In this example, the question is at which biaxial strain in the (110) plane the volume per atom of Ba2LuCu3O6 (P4/mmm) reaches 14.63 Å³, within 0.04 Å³. To answer it, we run calculations with PBEsol in the unnamed code. Before you choose, check which settings are available. The calculations exist only for -2, -1, 0, +1 and +2 %.

The first calculation, at 0 %, gives 14.24 Å³. So far the value is too low. Since stretching a crystal usually gives it more volume, the next setting should lie on the side this points to, so we try +1 %. It gives 14.45 Å³. Next, we draw a straight line through the last two points. It meets the target near +1.9 %, so we run at +2 %, the closest setting, and get 14.65 Å³. Since this lies within the tolerance, no further runs are needed.